For Ga3InTeSe3 (P3m1), the aim is to find the biaxial strain in the (0001) plane at which the maximum zone-centre phonon frequency without LO shift becomes 298.47 cm⁻¹, within 0.50 cm⁻¹. This was done with r2SCAN+rVV10, using the unnamed plane-wave code. I should say that runs are possible at -1.5, -0.75, 0, +0.75 and +1.5 % and at nothing in between.

I started at 0 %, which gave 297.15 cm⁻¹. That is too low, and from one run alone it isn't clear which way to go, so the second run was at +0.75 %. It gave 294.39 cm⁻¹. That step went the wrong way, so the next run was at -0.75 %, on the other side. It gave 299.84 cm⁻¹. So no available setting works here. The results for the neighbouring settings -0.75 % and 0 % bracket 298.47 cm⁻¹, but both miss the tolerance. 0 % is the closer one, giving 297.15 cm⁻¹. If we join the two results with a straight line, it reaches 298.47 cm⁻¹ at about -0.37 %.